Finding a wanted electron affinity among films with (11-20) faces

Which of 12 films with (11-20) faces has an electron affinity of 3.7 eV, within 0.1 eV? I calculate the electron affinity with vdW-DF2 in SIESTA, one candidate at a time. The geometries were fixed in advance by a relaxation with PBE, and these calculations used them as they were.

Earlier calculations give the band gap of each candidate, listed in the table below.

| candidate | crystal structure | film | band gap (eV) |
|---|---|---|---|
| K2HCl(11-20) | R-3m | 4.3 Å | 3.486 |
| ZnGeSeC(11-20) | R3m | 3.5 Å | 1.572 |
| MnCdTe2(11-20) | R3m | 4.6 Å | 0.590 |
| ZnGeN2(11-20) | R3m | 9.7 Å | 0.275 |
| Ga2SbAs(11-20) | P3m1 | 6.3 Å | 0.497 |
| Na3ICl2(11-20) | P-3m1 | 8.5 Å | 3.208 |
| MgSnN2(11-20) | P3m1 | 6.9 Å | 0.479 |
| Al5As3P2(11-20) | R3m | 4.0 Å | 2.299 |
| B2PN(11-20) | R3m | 7.3 Å | 0.615 |
| LiNbO3(11-20) | R3c | 7.8 Å | 2.959 |
| Ga2PN(11-20) | P3m1 | 7.1 Å | 1.006 |
| KCaCO3F(11-20) | P-6m2 | 12.9 Å | 3.878 |

For films with (11-20) faces, earlier results suggest that the electron affinity is mostly smaller where the band gap is larger. I let this guide the search.

I start with K2HCl(11-20), whose electron affinity comes out as 0.7 eV. The result lies below the target. Next I take MnCdTe2(11-20), with a smaller band gap of 0.590 eV, and obtain 4.2 eV. From the last two results, a straight line suggests a band gap near 1.004 eV. I take Ga2PN(11-20), the nearest of those left at 1.006 eV, and obtain 4.6 eV. I expected Ga2PN(11-20) to come closer, but its result moved away from the target. The band gap is clearly not all that counts, so I continue. To bring the value down, I go to a crystal with a larger band gap: ZnGeSeC(11-20) (1.572 eV). It gives 3.7 eV. That matches the target of 3.7 eV, and I stop after four runs.